## The share of Se replaced by Te at which GeSnSe4 (single layer) reaches a target mean nearest-neighbour distance

This entry records a search for the share of Se replaced by Te that brings the mean nearest-neighbour distance of GeSnSe4 (single layer) to 2.62 Å, with a tolerance of 0.01 Å. Each run uses r2SCAN in VASP 6.6.1. The settings open to calculation are limited to 0, 12.5, 62.5, 75 and 100 %.

The search begins at 0 %, which gives 2.60 Å.

With the first result too low at an end of the range, only one side of the settings was left to try. Setting 12.5 % came next and yielded 2.62 Å.

As this is within the tolerance around the target, the search ends.